## Adjusting biaxial strain in the (100) plane to reach a target density in InTe (I4/mcm)

At which biaxial strain in the (100) plane does InTe (I4/mcm) have a density of 6.117 g/cm³, to within 0.009 g/cm³? Calculations with r2SCANh in the unnamed code are used to answer this. At present, the calculations can be carried out at -2.4, -1.6, -0.8 and 0 % only.

The search begins at 0 %, which gives 6.055 g/cm³.
At present the value is too low. Physics tells us that stretching a crystal usually lowers its density, so -0.8 % comes next. Its result is 6.114 g/cm³.
Here the result falls within the tolerance around the target 6.117 g/cm³, and the search ends.